### Selection of films that contain yttrium by band gap

The aim was to find which of 10 films that contain yttrium had a band gap of 2.40 eV, within 0.10 eV. The band gap was calculated for one candidate at a time with PBEsol in VASP. Values of the mean nearest-neighbour distance were available from earlier calculations for all candidates. They are collected in the table below.

```
candidate        crystal structure    film  mean nearest-neighbour distance (Å)
LuYPCl(11-20)                  R3m   5.9 Å                                 2.66
YPtSb(110)            half-Heusler  11.5 Å                                 2.75
YNi(010)                      Pnma   8.2 Å                                 2.55
Y2Sc3N5(110)                I4/mmm   4.7 Å                                 2.16
YNbPd(110)                    I4mm   4.6 Å                                 2.63
YN(001)                  rock salt   4.9 Å                                 2.25
Y2AlInN4(11-20)               P3m1   3.6 Å                                 1.99
YNbO4(010)                    C2/c  16.4 Å                                 1.94
YSc4N5(100)                   I4/m   7.2 Å                                 2.10
Y2ScAlN4(11-20)                R3m   8.1 Å                                 2.12
```

For films that contain yttrium, earlier results indicated that the band gap is mostly smaller where the mean nearest-neighbour distance is larger. This was used to pick candidates.

The first calculation, for YNbPd(110), gave a band gap of 0.00 eV. This was too low, so a crystal with a smaller mean nearest-neighbour distance came next: Y2AlInN4(11-20), with a mean nearest-neighbour distance of 1.99 Å. It gave 1.47 eV. Since the value was too low, YNbO4(010) was calculated next, as its mean nearest-neighbour distance of 1.94 Å was smaller. The result was 3.27 eV. The search ended without a match. Based on the results obtained and the rule that guided the search, the wanted crystal was expected to have a mean nearest-neighbour distance between 1.94 Å and 1.99 Å, but none of the untried candidates fell in that range. The closest result was that of YNbO4(010), at 3.27 eV.